Target density of states near the Fermi level across crystals with the rutile structure that contain oxygen

Among 8 crystals with the rutile structure that contain oxygen, one with a density of states near the Fermi level of 0.464 states/eV per atom, within 0.009 states/eV per atom, is sought. Each candidate gets a separate r2SCAN calculation in VASP 6.6.1. Earlier calculations provide these volumes per atom for the candidates:

```
candidate  volume per atom (Å³)
VO2                         9.8
BiO2                       15.4
AuO2                       11.9
RhO2                       10.4
MoO2                       11.5
SbO2                       13.5
IrO2                       10.8
TaO2                       11.8
```

For crystals with the rutile structure that contain oxygen, earlier results show volume per atom and density of states near the Fermi level mostly moving in opposite directions. A larger volume per atom therefore points to a lower density of states near the Fermi level. The first candidate is BiO2, with a density of states near the Fermi level of 0.360 states/eV per atom. A smaller volume per atom should raise the result, so SbO2 (13.5 Å³) follows and gives 0.303 states/eV per atom. The value of SbO2 went the wrong way, so the volume per atom does not settle the result on its own. The search continues. Since the result lies below the target, MoO2 comes next, with a smaller volume per atom of 11.5 Å³. Its value is 0.210 states/eV per atom. Against the rule of thumb, MoO2 lands further from the target. The volume per atom alone does not decide the outcome, and the search continues. Since the result lies below the target, VO2 comes next, with a smaller volume per atom of 9.8 Å³. Its value is 0.458 states/eV per atom. VO2 meets the target with 0.458 states/eV per atom, after four runs.